For Fe3Ni2Pd (C2/m), the biaxial strain in the (001) plane is sought at which the mean nearest-neighbour distance equals 2.501 Å, with a tolerance of 0.002 Å. The values are obtained from calculations with PET-OMat-S in UPET 0.3.1. Calculations can be performed only at the following settings: -2, -1, 0, +1 and +2 %.

An initial calculation at 0 % yields 2.489 Å. It is known that stretching a crystal usually moves its atoms apart. As the value at this stage is too low, the search proceeds to +2 %, which gives 2.513 Å. A straight line fitted to the last two values meets the target at approximately +1.0 %. The run at +1 %, the setting closest to this estimate, returns 2.502 Å. With 2.502 Å at +1 %, the target is reached. The search thus concluded after three runs.